## Matching a set change in volume per atom within point defects in crystals that contain oxygen

Target: a change in volume per atom of 0.30 %, give or take 0.06 %. Candidates: 9 point defects in crystals that contain oxygen. Method: MACE-MPA-0+D3(BJ) in MACE, one crystal per run.

From earlier calculations, the distance to the site's neighbours of each candidate is already known:

```
candidate   crystal structure                      defect  mean distance to neighbours (Å)
ZrHfTi2O8                Cmm2  Cl-doped, cell of 24 atoms                            2.485
Mg3ZnO4                P4/mmm  Cu-doped, cell of 32 atoms                            2.146
Ba2HfO4                I4/mmm  Lu-doped, cell of 35 atoms                            2.182
Bi2SiO5                Cmc2_1  Ti-doped, cell of 32 atoms                            2.115
Ba3HfTi2O9               Amm2                     11.1% N                            1.982
ThSiO4               I4_1/amd  La-doped, cell of 48 atoms                            2.481
TiZnO3                    R3c  Al-doped, cell of 40 atoms                            1.938
Ba2SnO4                I4/mmm  Nb-doped, cell of 35 atoms                            2.031
MgZn2O3                  P3m1  Li-doped, cell of 36 atoms                            1.999
```

Among point defects in crystals that contain oxygen, a larger distance to the site's neighbours has mostly gone with a larger change in volume per atom in earlier results, so the search uses that.

Starting with Ti-doped Bi2SiO5, we get a change in volume per atom of -0.96 %. Too low, so we go to a larger distance to the site's neighbours: Lu-doped Ba2HfO4 (2.182 Å), which gives 0.27 %. That settles it. This crystal is the one looked for.